**Screening crystals of three elements for a target heat capacity at 300 K**

Among 12 crystals of three elements, one with a heat capacity at 300 K of 18.2 J/(K·mol of atoms), within 0.3 J/(K·mol of atoms), is sought. Calculations with PBEsol in VASP 6.6.1 are run one candidate at a time. Earlier calculations give the volume per atom of each candidate. The table lists these values.

```
candidate              volume per atom (Å³)
MgAgAs (half-Heusler)                19.836
TaWN (P4/nmm)                        12.287
ZnNiAu2 (P4/mmm)                     14.379
TiTaC2 (R-3m)                        10.473
Y2CuIr (P4/mmm)                      19.635
SrSb2O6 (P-31m)                      14.562
Ti2FeRe (P4/mmm)                     13.674
GaIn3As4 (P-4m2)                     26.829
LaFe2P2 (I4/mmm)                     15.284
SiGe3O8 (Immm)                        9.023
TiCrC2 (R-3m)                         8.939
ScTaO4 (I-4m2)                       13.117
```

We choose candidates using a trend in earlier results for crystals of three elements. In these, the heat capacity at 300 K is mostly higher when the volume per atom is larger. The search begins with Ti2FeRe. Its heat capacity at 300 K is 23.4 J/(K·mol of atoms). This is too high, so the next candidate has a smaller volume per atom: TiCrC2, with 8.939 Å³. It gives 17.9 J/(K·mol of atoms). This crystal is the one we looked for. The search ends here.